The question is which of 9 crystals of three elements has a minimum direct gap of 2.3 eV, within 0.1 eV. We calculate the minimum direct gap one candidate at a time, with OFR2 in VASP. The geometry of each crystal comes from an earlier relaxation with r2SCAN.

The mean atomic mass is already known for each candidate, as listed below.

| candidate | structure | mean atomic mass (u) |
|---|---|---|
| Zn2Cd3Te5 | R3m | 110.6 |
| NbGaO4 | C2/m | 37.8 |
| Ge4PbO9 | C2 | 45.8 |
| GaSbO4 | C2/m | 42.6 |
| Ga3In2P5 | R3m | 59.4 |
| InAgS2 | I-42d | 71.7 |
| CdCN2 | R-3m | 38.1 |
| NaInS2 | I-42d | 50.5 |
| LiInS2 | I-42d | 46.5 |

For crystals of three elements, earlier results suggest that where the mean atomic mass is higher, the minimum direct gap is mostly smaller. That points us toward the next candidate.

1. First we calculate NaInS2 and obtain 2.1 eV.
2. The result falls short of the target. Next comes LiInS2, with a lower mean atomic mass of 46.5 u, and it gives 2.3 eV.

LiInS2 meets the target with 2.3 eV, after two runs.